Among 9 crystals of space group P3m1, which has an elastic constant C44 of 238 GPa, within 2 GPa? We calculate the elastic constant C44 for one candidate after another with PET-MAD-S 1.6 in UPET 0.3.1.

The table lists the volume per atom of every candidate, taken from earlier calculations.

| candidate | volume per atom (Å³) |
|---|---|
| Si4GeSnC2 | 16.7 |
| Mg2Zn3CdTe6 | 31.3 |
| Al3SbAsP | 24.2 |
| TiTaAl2 | 16.8 |
| AlInSbAs | 28.9 |
| GePbC2 | 15.1 |
| Ti2AlCu | 15.4 |
| CdHg2Se3 | 29.5 |
| B4PN3 | 7.1 |

Earlier results for crystals of space group P3m1 show that those with a larger volume per atom mostly have a lower elastic constant C44. This guides the choice of the next candidate.

A first calculation, for TiTaAl2, yields an elastic constant C44 of 21 GPa. This is too low, so a crystal with a smaller volume per atom is tried next: B4PN3, whose volume per atom is 7.1 Å³. It gives 238 GPa. This crystal is the one sought, and the search ends.